# Biaxial strain in the (11-20) plane as a means to set the band gap of AlGa2N3 (P3m1)

At which biaxial strain in the (11-20) plane does the band gap of AlGa2N3 (P3m1) reach 2.27 eV, within 0.02 eV? We answer this with PBE calculations in CP2K. The calculations use structures previously relaxed with PBEsol. The accessible settings are restricted to -1, 0, +1 and +2 %.

At +2 %, the result is 2.08 eV. The first run, at an extreme setting, gave a value too low, so only settings on one side remain. 0 % is next and gives 2.44 eV.

Linear estimation puts the target at about +0.9 %. The nearest setting available is +1 %, giving 2.26 eV. This meets the target of 2.27 eV within tolerance, ending the search after three runs.

Below, each run is listed in the order in which it was made.

```json
[
  {"strain (%)": 2, "band gap (eV)": 2.08},
  {"strain (%)": 0, "band gap (eV)": 2.44},
  {"strain (%)": 1, "band gap (eV)": 2.26}
]
```